**A target density among crystals that contain sodium**

I wanted to find which of 14 crystals that contain sodium has a density of 5.82 g/cm³, within 0.20 g/cm³, calculating the density for one candidate at a time with PBEsol in VASP.

Known mean atomic mass of the candidates:

```
candidate,structure,mean atomic mass (u)
NaSn5,P-42_1m,102.8
BaNa6P,R-3m,38.3
Na2AgI3,P-3m1,89.1
BaNaSi4,P2/m,45.4
BaNaTiNbO6,F-43m,39.7
NaMnSb,P4/nmm,66.6
KBaNaSnO4,P-1,47.8
Na2PdH2,I4/mmm,30.9
NaLaO2,I4_1/amd,48.5
Na2ZnFeAs2,P-4m2,52.8
K2Na2HCl3,I4/mmm,28.9
NaYbTe2,R-3m,112.8
NaLiTa3MnO8,R3m,54.0
NaGaSi,P4/nmm,40.3
```

For crystals that contain sodium, earlier results show that a higher mean atomic mass mostly goes with a higher density, and I choose the next candidate on that basis.

1. Starting candidate: KBaNaSnO4, result 4.78 g/cm³.
2. To bring the value up, I picked NaMnSb, with a higher mean atomic mass (66.6 u), and got 4.81 g/cm³.
3. The result is below the target. Next came Na2AgI3, with a higher mean atomic mass of 89.1 u, which gave 4.83 g/cm³.
4. Since the value falls short of the target, I took NaSn5, whose mean atomic mass is higher at 102.8 u. The result was 5.89 g/cm³.

This is the crystal the search was meant to find, and no further candidates need checking.